Among 11 crystals of space group P3m1 that contain sulfur, I looked for one with an elastic constant C13 of 6.7 GPa, give or take 0.6 GPa. Each candidate was calculated separately with MACE-MPA-0+D3(BJ) in MACE. The table below lists the mean nearest-neighbour distance of each candidate, as known from earlier calculations.

| candidate | mean nearest-neighbour distance (Å) |
|---|---|
| SnSeS | 2.63 |
| CeSO | 2.46 |
| TiSnS4 | 2.50 |
| GeSeS | 2.47 |
| GaIn3Se2S2 | 2.56 |
| MgHgS2 | 2.47 |
| SiSeS | 2.36 |
| Sn4TeS7 | 2.60 |
| TiPtS4 | 2.40 |
| TiSnSeS3 | 2.52 |
| ZrHf2Se5S | 2.64 |

Among crystals of space group P3m1 that contain sulfur, the earlier data show mean nearest-neighbour distance and elastic constant C13 mostly moving in opposite directions: a larger mean nearest-neighbour distance usually means a lower elastic constant C13. The choice of candidates follows that.

The first candidate is TiSnSeS3, and its elastic constant C13 comes out at 7.4 GPa. Since the result is above the target, I picked a crystal with a larger mean nearest-neighbour distance, GaIn3Se2S2 with 2.56 Å, and got 9.9 GPa. GaIn3Se2S2 went in the opposite direction to what the mean nearest-neighbour distance suggested, so the mean nearest-neighbour distance is only a rough guide. Since the result is above the target, I picked a crystal with a larger mean nearest-neighbour distance, Sn4TeS7 with 2.60 Å, and got 12.0 GPa. Sn4TeS7 went in the opposite direction to what the mean nearest-neighbour distance suggested, so the mean nearest-neighbour distance is only a rough guide. Since the result is above the target, I picked a crystal with a larger mean nearest-neighbour distance, ZrHf2Se5S with 2.64 Å, and got 6.5 GPa. This crystal fits 6.7 GPa, which means the search is over after four runs.